The density of crystals of space group C2/m that contain carbon and the choice of a candidate

Here the task is to find, among 13 crystals of space group C2/m that contain carbon, a crystal with a density of 9.61 g/cm³, within 0.40 g/cm³. The density is calculated in the unnamed code with r2SCAN, candidate by candidate. The search can draw on the mean atomic mass of each candidate, already known and given in the table below.

```
candidate  mean atomic mass (u)
SiGeC                        38
Hf6C5N                       95
Ta2WC3                       97
Hf2Nb4C3                     85
Ge3C                         57
Ta2Nb4C3                     86
Mg2ZnC3N6                    20
Zn2CdC3N6                    30
TaNbVC3                      60
TaV2MoC4                     53
Si2C                         23
Ti6C5N                       30
V3CN2                        32
```

Since earlier results for crystals of space group C2/m that contain carbon mostly pair a higher mean atomic mass with a higher density, the candidates are chosen accordingly.

The search starts with Zn2CdC3N6, which gives 4.41 g/cm³.

To raise the value, a crystal with a higher mean atomic mass is needed. TaNbVC3, with 60 u, gives 9.53 g/cm³.

This crystal meets the target, and the search ends after two runs.